This search covers 9 crystals that contain lead. The target is a minimum direct gap of 1.422 eV, within 0.050 eV, calculated with LDA in GPAW 26.7.0 for one candidate at a time. The structures used were those relaxed previously with rev-vdW-DF2, a separate method. The table below gives the known mean atomic mass of every candidate.

\begin{tabular}{lrr}
\hline
candidate & structure & mean atomic mass (u) \\
\hline
ZnPb3O4 & Cm & 94 \\
PbSe & P6\_3/mmc & 143 \\
CdPbO2 & C2/m & 88 \\
PbBi2Sb2Te7 & P3m1 & 147 \\
Sn2Pb2Se3S & Pm & 115 \\
Sn3Pb5TeSe7 & Pm & 130 \\
HfPbO3 & P4mm & 87 \\
TiPbSO2 & Pmm2 & 64 \\
CdPb3O4 & P4mm & 100 \\
\hline
\end{tabular}

The choice is guided by earlier results for crystals that contain lead: in these, a higher mean atomic mass mostly accompanies a smaller minimum direct gap.

1. Starting with Sn3Pb5TeSe7, the result is 0.238 eV.
2. As the value is below the target, CdPbO2 is tried next, having a lower mean atomic mass (88 u). It yields 1.444 eV.

This matches the target of 1.422 eV within the tolerance, so the search is complete.